Using MACE-MPA-0 in MACE, we vary the pressure for LuYN2 (P-3m1) until its lattice parameter c comes to 16.501 Å, within 0.020 Å. We can run the calculations at 0, 4, 8, 12 and 16 GPa, and at no other settings.

At 0 GPa, the first result is 16.733 Å.

So far the result is too high, and pressure usually shortens the lattice parameters. That points to 4 GPa as the next setting. It gives 16.602 Å.

A straight line through the two latest results hits the target at about 7.1 GPa. The closest setting is 8 GPa, with a result of 16.490 Å.

This meets the target of 16.501 Å within the tolerance, so no further runs are needed. In total the search took three runs.